Screening crystals that contain zirconium for a chosen formation energy

One at a time, 14 crystals that contain zirconium are calculated with LDA in VASP until one has a formation energy of −1.522 eV/atom, within 0.100 eV/atom.

The volume per atom of the candidates, taken from earlier calculations, is listed below.

| candidate | structure | volume per atom (Å³) |
|---|---|---|
| ZrHfPb2O6 | Pmm2 | 13.89 |
| Li2ZrMoO6 | R-3 | 10.46 |
| ZrTiS4 | P-3m1 | 19.21 |
| ZrTiSi2 | Cmmm | 15.55 |
| ZrTaSiGe | Pmm2 | 16.82 |
| ZrSi4GeN8 | R3m | 9.35 |
| ZrMoTeS3 | P3m1 | 20.03 |
| Sr3ZrTi2O9 | P-3m1 | 12.24 |
| SrCaZr2O6 | Imm2 | 13.02 |
| Zr6HfCN6 | Cm | 11.69 |
| Zr2HfC3 | I4/mmm | 12.36 |
| Zr2HfO6 | Immm | 10.53 |
| ZrZnCu2S4 | I-42m | 18.85 |
| Zr3HfAl2C2 | P3m1 | 16.54 |

The choice is guided by earlier results for crystals that contain zirconium: where the volume per atom is larger, the formation energy is mostly higher as well.

Calculated first, Sr3ZrTi2O9 gives −3.615 eV/atom. The value is too low, so ZrTiS4 is tried next for its larger volume per atom of 19.21 Å³. It gives −1.539 eV/atom. That meets the target of −1.522 eV/atom, and the search stops after two runs.